The strain along [010] under uniaxial stress is sought at which the band gap of GaTlSe2 (I222) comes to 0.40 eV, within 0.01 eV. The band gap is calculated with PBE in GPAW 26.7.0. Given: calculations can be carried out at 0, +1, +2 and +3 % and at no intermediate or further setting.

At 0 %, the first run gives 0.30 eV. The starting setting was at one end of the range, and it fell short. Hence only settings on the opposite side are left, and +1 % is tried next, giving 0.35 eV. The last two runs, joined by a straight line, put the target near +2.0 %. Run at +2 %, the closest available: 0.40 eV. The result lies within the tolerance around the target 0.40 eV. The search stops after three runs.